The aim is to find the biaxial strain in the (0001) plane at which Sr2CaO3 (P-3m1) has a density of 4.366 g/cm³, to within 0.010 g/cm³. Calculations use revPBE+D3 in SIESTA 5.4.2. Runs are possible only at -2.4, -1.2, 0, +1.2 and +2.4 %, so the answer is limited to these settings.

At 0 %, the first result is 4.506 g/cm³. So far the result is too high. It is known that stretching a crystal usually lowers its density. This points to +1.2 % as the next setting, which yields 4.433 g/cm³.

From the last two runs, a linear estimate gives +2.3 %. At +2.4 %, the closest available setting, the result is 4.363 g/cm³. That meets the target of 4.366 g/cm³ within the tolerance. The search ends after three runs.